## Finding the pressure that gives CrPC (R-3m) a target lattice parameter c

At which pressure does the lattice parameter c of CrPC (R-3m) come to 31.534 Å, within 0.030 Å? Calculations with vdW-DF-C09 in SIESTA 5.4.2 answer this. Results are available for 0, 1, 2 and 3 GPa, and nowhere in between.

A first calculation at 0 GPa yields 31.948 Å.

It is known that pressure usually shortens the lattice parameters. With the current value too high, the next setting is 2 GPa, and it gives 31.550 Å.

Since this lies within the tolerance of the target, no further runs are needed.